We had 13 crystals of four elements and wanted one with a formation energy of -0.7910 eV/atom, give or take 0.1000 eV/atom. Each candidate took its own r2SCAN calculation in the unnamed plane-wave code, one after the other. Earlier calculations had already given us the mean nearest-neighbour distance of all the candidates. They are listed here.

| candidate | structure | mean nearest-neighbour distance (Å) |
|---|---|---|
| TiTaRuW | F-43m | 2.7232 |
| ZrHfMo2Si4 | Pmm2 | 2.5596 |
| ZnSnAsP | I2_12_12_1 | 2.4428 |
| Sr2Ca2As2O | Imm2 | 2.6521 |
| Ga3InAsN3 | Amm2 | 2.0298 |
| Al2In2S5O | C2 | 2.2551 |
| Zr3Ta2MoC6 | P3m1 | 2.2587 |
| AlGa3Bi2As2 | Cmm2 | 2.5596 |
| YbTiWO6 | P4mm | 1.9467 |
| La2YAl3O9 | P-3m1 | 2.0262 |
| Cu2HgSnS4 | I-4 | 2.3498 |
| BaZrGa2O6 | P4/mmm | 2.0559 |
| AlGa5As2P4 | Cm | 2.3746 |

We relied on a trend from earlier results for crystals of four elements: a larger mean nearest-neighbour distance mostly came with a higher formation energy. The search began with Al2In2S5O, at -1.1350 eV/atom. Since the result was below the target, we moved to a larger mean nearest-neighbour distance and took Cu2HgSnS4 (2.3498 Å), which gave -0.4019 eV/atom. Joining the last two results with a straight line, we put the target at a mean nearest-neighbour distance of roughly 2.2995 Å. We took Zr3Ta2MoC6, the closest one left at 2.2587 Å, and got -0.7898 eV/atom. That matched -0.7910 eV/atom, which made this the crystal we had been after.